We want to find which of 13 crystals of space group R3c has an elastic constant C13 of 68.1 GPa, within 3.0 GPa. We calculate the elastic constant C13 for one candidate at a time with PBE in VASP.

Each candidate's formation energy is known from earlier calculations. The values are as follows.

| candidate | formation energy (eV/atom) |
|---|---|
| ZnSiS3 | −0.3807 |
| MgPbO3 | −1.6197 |
| LuGaO3 | −2.6225 |
| RuBiO3 | −0.9291 |
| LuYO3 | −3.6169 |
| AlInO3 | −2.2349 |
| NaNbO3 | −2.5480 |
| NiBiO3 | −0.9633 |
| TaAgS3 | −0.5367 |
| MgTiO3 | −2.9625 |
| LiTaO3 | −2.7290 |
| ScInO3 | −2.5194 |
| ZnSiSe3 | −0.2437 |

Earlier results for crystals of space group R3c show that those with a higher formation energy mostly have a lower elastic constant C13. I use this to guide the choice.

The search opens with ZnSiSe3, which gives 31.1 GPa. Since the last value is too low, the next candidate is AlInO3, with a lower formation energy of −2.2349 eV/atom. We obtain 81.3 GPa. Drawing a straight line through the last two points, we find the target at a formation energy of roughly −1.7113 eV/atom. We choose MgPbO3, whose formation energy of −1.6197 eV/atom lies closest, and obtain 67.3 GPa. The search stops here, after three runs, because this crystal meets the target closely enough.